Of 9 crystals that contain gallium, one was sought with a mean nearest-neighbour distance of 2.398 Å, within 0.020 Å. The mean nearest-neighbour distance was calculated candidate by candidate, using PET-MAD-S 1.6+D3(BJ) in UPET. Known beforehand, the mean atomic mass of each candidate is listed below.

| candidate | structure | mean atomic mass (u) |
|---|---|---|
| GaInS3 | R32 | 56.1 |
| Al3GaSb4 | P-43m | 79.7 |
| Ga3Te2Se | C2/m | 90.6 |
| Al2Ga3Sb3As2 | Imm2 | 77.8 |
| Ga2SeS | P3m1 | 62.6 |
| Ga3SbAsP | Cm | 72.8 |
| Ga2AsP | Pmc2_1 | 61.3 |
| Y3AlGa3InN8 | Pm | 45.6 |
| Ga2InN3 | P3m1 | 49.4 |

Earlier results for crystals that contain gallium showed that those with a higher mean atomic mass mostly had a larger mean nearest-neighbour distance. This guided the choice of candidates.

First candidate: Al2Ga3Sb3As2. Its mean nearest-neighbour distance came out as 2.517 Å.

Result too high. Moved to a lower mean atomic mass with Ga3SbAsP (72.8 u): 2.418 Å.

The value fell within the tolerance, so the search ended with this crystal.